This section looks for a crystal among 14 crystals of space group P6_3mc that contain carbon whose elastic constant C11 is 484 GPa, within 10 GPa. Candidates are calculated one after another with PBE in GPAW 26.7.0. For each candidate, the volume per atom is already known from earlier calculations:

```
candidate	volume per atom (Å³)
TaGaC2	13.960
NbGaC2	13.879
SiPbC2	14.339
NbTlC2	16.511
TaSiC2	12.450
ZrSiC2	13.487
GeSiC2	11.420
Ge3C	17.843
SiC	10.563
TiSiC2	11.857
VGaC2	12.518
MoSiC2	11.742
WSiC2	11.808
SiSnC2	13.346
```

Guided by earlier results for crystals of space group P6_3mc that contain carbon, the search assumes that a larger volume per atom mostly means a lower elastic constant C11.

Starting with SiSnC2, the calculation gives 322 GPa. Since the value is below the target, a candidate with a smaller volume per atom is chosen: SiC, at 10.563 Å³. Its result is 483 GPa. The search ends here, since this crystal meets the target of 484 GPa.